We seek the biaxial strain in the (010) plane at which Co3NiSi8 (Cmmm) has a volume per atom of 13.01 Å³. A deviation of 0.01 Å³ is accepted. The volume per atom is calculated with CHGNet 0.3.0, using the chgnet package. Only the settings -1.6, -0.8, 0, +0.8 and +1.6 % can be computed. Values between them are not available.

The first run, at 0 %, gives 12.96 Å³.

The current value is too low. We recall that stretching a crystal usually gives it more volume. This points to +0.8 % as the next setting, and the calculation gives 12.98 Å³.

On a linear estimate, the target lies at about +2.00 %. The nearest setting we can use is +1.6 %. There the value is 13.01 Å³.

At +1.6 %, the result of 13.01 Å³ is acceptable. The search is complete.